The question is at which biaxial strain in the (010) plane the band gap of Al2Ga2SbAs2P (Aem2) reaches 0.3 eV, within 0.1 eV. It is answered by r2SCAN calculations in VASP. Only the settings -4.5, -3, -1.5 and 0 % can be used for the runs.

A starting run at −1.5 % yields 0.9 eV.

This is too high, and with one run it is not yet known which way to go. A second run is made at −3 %, giving 0.7 eV.

The last step went the right way but not far enough, so −4.5 % is tried next. It gives 0.3 eV.

The result lies close enough to the target, and no further runs are needed. In total, three runs were made.